Screening crystals of space group Imm2 for a target maximum zone-centre phonon frequency without LO shift

Which of 13 crystals of space group Imm2 has a maximum zone-centre phonon frequency without LO shift of 619 cm⁻¹, to within 20 cm⁻¹? I answer it with PBEsol in VASP 6.6.1, one candidate after another.

From earlier calculations, the candidates have the following values of bulk modulus.

```
candidate   bulk modulus (GPa)
In3Sb2As                  46.4
B5SbAs2P2                142.5
Cd2HgSeS2                 57.9
Al3AsPN                  101.7
Ga3SbAs2                  60.7
Ga3AsPN                   97.2
In5As4P                   57.5
YSc3InN5                 193.5
Si9C                     103.8
Al2GaAs3                  71.4
AlIn2As2N                 80.3
TaVN2                    355.9
Al2B3As2P3               115.7
```

Among crystals of space group Imm2, a higher bulk modulus mostly goes with a higher maximum zone-centre phonon frequency without LO shift, according to earlier results. That guides which candidate I try.

In3Sb2As goes first, at 208 cm⁻¹.

The value is too low. Next is YSc3InN5, with a higher bulk modulus of 193.5 GPa, and it gives 608 cm⁻¹.

This meets the target 619 cm⁻¹ within the tolerance, and the search ends with this crystal.